Search for the biaxial strain in the (100) plane that yields a target density in BaCaTi2O6 (I-42m)

For BaCaTi2O6 (I-42m), the biaxial strain in the (100) plane yielding a density of 4.923 g/cm³ to within 0.010 g/cm³ is sought. PET-MAD-S 1.6 calculations with UPET are used for this purpose. Calculations were restricted to 0, +1.2, +2.4 and +3.6 %.

The search is started at 0 %, where 5.091 g/cm³ is obtained. The value obtained so far was too high. Since stretching a crystal usually lowers its density, the search was moved to +2.4 %, where 4.924 g/cm³ was obtained. The result falls within the tolerance, and the search was terminated at this point.